At which biaxial strain in the (0001) plane does the volume per atom of Mo2GePbTe6 (R3) come to 29.83 Å³, give or take 0.03 Å³? We answer this with rev-vdW-DF2 runs in VASP 6.6.1. The available settings are limited to 0, +1, +2 and +3 %, and the answer must be sought among these.

Starting point +1 %, result 29.99 Å³.

0 % is the next setting to try, since the current value is too high and stretching a crystal usually gives it more volume. It comes out at 29.84 Å³. That matches 29.83 Å³ within the tolerance. Search finished.